**Locating the strain along [001] under uniaxial stress at which Zr2TiNbSi4 (Pmmm) reaches a target transverse strain**

Zr2TiNbSi4 (Pmmm): the strain along [001] under uniaxial stress is sought at which the transverse strain equals 0.104 % within 0.020 %. Runs use PBE in CP2K 2026.2. Runs are available only at -1, -0.5, +0.5 and +1 %.

Run 1 at -1 % yields 0.192 %. The value is too high. Since a crystal that is stretched in one direction usually shrinks across it, the next setting is +0.5 %, which gives -0.095 %. By a linear estimate the target lies at about -0.54 %. The next run is at the nearest available setting, -0.5 %: 0.095 %. This meets the target of 0.104 % within tolerance, so no further runs are needed.